# Tuning the density of YAl5N6 (P3m1) by adjusting the biaxial strain in the (11-20) plane

The aim here is to find the biaxial strain in the (11-20) plane at which YAl5N6 (P3m1) has a density of 3.463 g/cm³, give or take 0.010 g/cm³, using calculations with PET-OMat-S+D3(BJ) in UPET 0.3.1. Any answer has to come from a short list, since runs are available at 0, +1.5, +3 and +4.5 % and nowhere in between.

At 0 %, the starting point, the result is 3.707 g/cm³. Because stretching a crystal usually lowers its density, a value that is too high points towards +3 %. Running that setting yields 3.550 g/cm³. On a straight line through the last two points, the target falls at about +4.7 %. The closest setting we can use is +4.5 %, and it yields 3.469 g/cm³. That is within the tolerance, so the search stops here.